Here, 12 crystals of three elements are candidates, and the task is to find one whose maximum zone-centre phonon frequency without LO shift is 293 cm⁻¹, within 10 cm⁻¹. Maximum zone-centre phonon frequency without LO shift is calculated for each in turn with PBEsol in SIESTA 5.4.2.

Values of the bulk modulus from earlier calculations are collected below for all candidates.

| candidate | bulk modulus (GPa) |
|---|---|
| RbICl2 (R-3m) | 14 |
| CaLiBi (half-Heusler) | 29 |
| ScZn2Ni (Heusler) | 137 |
| BaZrO3 (cubic perovskite) | 160 |
| Al2AsP (R3m) | 77 |
| Zn4TeSe3 (P-43m) | 57 |
| KNaI2 (R-3m) | 16 |
| YAlN2 (P4/mmm) | 186 |
| TaNbSb2 (Imm2) | 143 |
| Zn4TeSe3 (Pm-3m) | 76 |
| ZnPbS2 (R-3m) | 83 |
| GaInS2 (P4/mmm) | 70 |

The choice is guided by earlier results for crystals of three elements: those with a higher bulk modulus mostly have a higher maximum zone-centre phonon frequency without LO shift.

The first candidate is CaLiBi, with a maximum zone-centre phonon frequency without LO shift of 254 cm⁻¹. Zn4TeSe3 (P-43m) follows, as its bulk modulus of 57 GPa is higher and the last result was too low. The result is 206 cm⁻¹. Contrary to the rule of thumb, the value for Zn4TeSe3 (P-43m) is further from the target, so more than bulk modulus matters. The search proceeds. ZnPbS2 follows, as its bulk modulus of 83 GPa is higher and the last result was too low. The result is 278 cm⁻¹. Since the result is too low, ScZn2Ni is chosen for its higher bulk modulus (137 GPa). It gives 298 cm⁻¹. That value lies within the tolerance, and the search among crystals ends here after four runs.